The task is to find, among 15 crystals of three elements, a crystal whose Young's modulus is 377.1 GPa within 10.0 GPa. Calculations with N12 in VASP treat one candidate after another. Known from earlier work, the mean nearest-neighbour distance of each candidate is shown below.

| candidate | structure | mean nearest-neighbour distance (Å) |
|---|---|---|
| LiGaSe2 | I-42d | 2.4385 |
| Al3SbAs2 | Imm2 | 2.4693 |
| MgHgTe2 | I-42d | 2.7939 |
| BaGeO3 | cubic perovskite | 2.1106 |
| BaSiO3 | cubic perovskite | 2.0348 |
| Al3As2P | Imm2 | 2.3746 |
| Al3BiAs2 | Imm2 | 2.4840 |
| BaTiO3 | R3m | 2.0369 |
| InCuSe2 | P3m1 | 2.4722 |
| BaTiO3 | cubic perovskite | 2.1467 |
| LuAuO2 | P6_3/mmc | 2.0714 |
| AlAuTe2 | I-42d | 2.6508 |
| BeCu3S4 | P-43m | 2.1244 |
| MgSiO3 | R3c | 1.7880 |
| MgTiO3 | R3c | 1.8724 |

The choice of candidate follows a pattern seen earlier for crystals of three elements. Where the mean nearest-neighbour distance is larger, the Young's modulus is mostly lower.

The calculation for BeCu3S4, the first candidate, gives 90.0 GPa. The result is below the target. We turn to MgSiO3, whose mean nearest-neighbour distance is smaller at 1.7880 Å, and obtain 382.9 GPa. Its value matches the target of 377.1 GPa within the tolerance, so this is the crystal the search looked for.